Here the aim was a minimum direct gap of 3.477 eV, within 0.100 eV, among 13 crystals of space group Pm. Each candidate was calculated in turn at the optB88-vdW level in SIESTA 5.4.2.

The volume per atom of each candidate, known from earlier calculations, is listed in the following table.

| candidate | volume per atom (Å³) |
|---|---|
| Al2GaInP4 | 22.54 |
| Ge3SnS4 | 23.12 |
| GeSn3Se4 | 27.99 |
| Ba2Sc4ZrHfO12 | 12.85 |
| Si3Ge3N8 | 11.80 |
| Hf2GeN4 | 15.48 |
| Ge3Sn3N8 | 15.01 |
| Si2GeN4 | 11.44 |
| YGaIn2N4 | 15.64 |
| Zn2CdGeO4 | 13.21 |
| MgZn2CdO4 | 13.19 |
| Zn2CdSnO4 | 13.93 |
| CsGeI2F | 35.65 |

In earlier results for crystals of space group Pm, those with a larger volume per atom were mostly found to have a smaller minimum direct gap, and the candidates were selected accordingly. We began with GeSn3Se4, whose minimum direct gap comes out as 1.014 eV. With the value below the target, we turned to Si2GeN4, whose volume per atom is smaller at 11.44 Å³, giving 3.513 eV. No other candidates were needed, because this crystal meets the target of 3.477 eV within the tolerance.